# Crystals of four elements screened by minimum direct gap

Our candidates are 12 crystals of four elements. The goal is a minimum direct gap of 1.805 eV, within 0.070 eV. Each calculation uses r2SCAN+D3(BJ) in VASP and covers one crystal. We did not relax the structures with the same method. That step was done with PBE+D3(BJ).

The table below gives the known mean atomic mass of each candidate.

| candidate | structure | mean atomic mass (u) |
|---|---|---|
| Sb2As2Te3Se3 | Cm | 101.31 |
| Na4SrS2F2 | P4/mmm | 31.30 |
| BiSbTeSe2 | R3m | 123.26 |
| BiSb3Te4Se2 | Pm | 124.26 |
| In4Te2SeS | Cm | 103.19 |
| Bi2Sb2Te3S3 | Cm | 114.05 |
| AlGaBN3 | P6_3mc | 24.92 |
| In4TeSeS2 | P3m1 | 91.25 |
| Ga3InSe3S | P3m1 | 74.12 |
| Sb4S4I3Br | Pm | 89.66 |
| Ga3InTe2Se2 | P3m1 | 92.14 |
| LiLaPCl | R3m | 53.07 |

Earlier results for crystals of four elements show that those with a higher mean atomic mass mostly have a smaller minimum direct gap. We use this to guide the choice. Our first calculation is for Sb2As2Te3Se3. It gives 0.270 eV. We are below the target. So we look for a lower mean atomic mass. AlGaBN3, at 24.92 u, gives 1.853 eV. So the search ends here, after two runs. This is the crystal we wanted.